**Pressure required for a target lattice parameter c in Ce4Cu2AuPd (Pmmm)**

Question: at which pressure does the lattice parameter c of Ce4Cu2AuPd (Pmmm) reach 6.2910 Å, within 0.0100 Å? The answer is obtained from PBE calculations in VASP. Calculations are available only at 0, 1, 2, 3 and 4 GPa.

The first run, at 0 GPa, gives 6.4855 Å. The result is too high. The next setting, 1 GPa, was taken on the side indicated by the fact that pressure usually shortens the lattice parameters. It gave 6.4090 Å. A straight line through the last two results puts the target near 2.5 GPa. At 3 GPa, the nearest setting available, the value is 6.2934 Å. This meets the target within the tolerance. No further runs were made.